This entry seeks the number of layers at which MoS2 (P6_3/mmc) has an electron affinity of 4.509 eV. A deviation of 0.010 eV is accepted. The runs use LDA in GPAW. The crystal structures had been relaxed beforehand with PBE+D3(BJ). Only the settings 1, 2, 3 and 5 layers are available for runs.

Run one is at 3 layers. It gives 4.594 eV. This is too high. One run does not show which way to go. A second run at 1 layer gives 4.402 eV.

The runs at 1 layer and 3 layers lie on either side of the target. A run at 2 layers, in between, gives 4.507 eV. This lies within the tolerance, and the search ends.

Table of runs, in order of calculation:

<table>
<tr><th>layers</th><th>electron affinity (eV)</th></tr>
<tr><td>3</td><td>4.594</td></tr>
<tr><td>1</td><td>4.402</td></tr>
<tr><td>2</td><td>4.507</td></tr>
</table>